Using PBEsol calculations in VASP 6.6.1, one crystal at a time, we look among 10 crystals of space group P-1 for a density of states near the Fermi level of 0.61 states/eV per atom, within 0.03 states/eV per atom. We start from what earlier calculations have already established, namely the volume per atom of each candidate, given in the table that follows.

```
candidate  volume per atom (Å³)
KHg                      35.831
CuIr                     13.563
AgGeF6                   13.302
ReSb4                    26.031
HfPt8Mo                  15.341
MgAl4                    17.286
In2AuSb2                 24.573
AgSnF6                   15.020
AgPbF6                   16.438
AgSiF6                   12.357
```

Earlier results for crystals of space group P-1 show that volume per atom and density of states near the Fermi level mostly move in opposite directions, so that a larger volume per atom tends to go with a smaller value of density of states near the Fermi level. We use this to guide the choice among the candidates.

Beginning with ReSb4, we find 0.36 states/eV per atom.

We are below the target and therefore move to a smaller volume per atom. For MgAl4, at 17.286 Å³, we find 0.38 states/eV per atom.

The value lies below the target, so the next candidate should have a smaller volume per atom. We take AgSiF6, with 12.357 Å³, and obtain 0.67 states/eV per atom.

If the last two results are joined by a straight line, the target falls at a volume per atom of about 13.377 Å³. The remaining candidate closest to this is AgGeF6, with 13.302 Å³, and we find 0.63 states/eV per atom.

The result meets the condition, so this is the crystal sought, found after four runs.